Task: find the strain along [010] under uniaxial stress at which LuTaO4 (P2/c) has an effective hole mass of 2.235 mₑ, give or take 0.020 mₑ. Each run uses PBEsol in VASP. Runs are only possible at 0, +0.5, +1 and +1.5 %.

A first calculation at 0 % gives 1.901 mₑ.

The first setting was the outermost one available. Its value was too low. So the remaining choices all lie on one side. We try +0.5 % next and obtain 1.976 mₑ.

Right direction, too small a step. The next run is at +1 %, further on, and gives 2.072 mₑ.

Fit a straight line to the last two points. It meets the target at about +1.85 %. So the next run is at +1.5 %, the nearest setting, and gives 2.224 mₑ.

That lies within the tolerance. The search is complete after four runs.